I want the pressure that brings the volume per atom of Ir (fcc) to 15.15 Å³, within 0.02 Å³, and I find it through GFN1-xTB calculations in tblite. The workflow only runs at a fixed set of settings, so I can choose among 0, 1.5, 3 and 4.5 GPa and no other values.

The run at 3 GPa comes first and gives 15.04 Å³. At this point the result was too low. It is known that pressure lowers the volume per atom, so the next run used 0 GPa and gave 15.25 Å³. The straight line through the last two results crosses the target at about 1.4 GPa. At the nearest setting, 1.5 GPa, I get 15.14 Å³. With that, the target is met and no further runs are needed.